For MgTiO3 (P4mm), the pressure is changed until the volume per atom comes to 12.9 Å³, within 0.1 Å³. Method: MACE-MPA-0. Program: MACE. Runs are available only at 0, 2.5, 5 and 10 GPa.

First run: 0 GPa, giving 13.1 Å³.
Current value: too high. It is known that pressure lowers the volume per atom. That points to 2.5 GPa, which gives 12.6 Å³.
No setting meets the target. The target of 12.9 Å³ lies between the results for 0 GPa and 2.5 GPa, but neither is within the tolerance. The closest is 0 GPa, with 13.1 Å³. A straight line between the two results reaches 12.9 Å³ at about 1.0 GPa.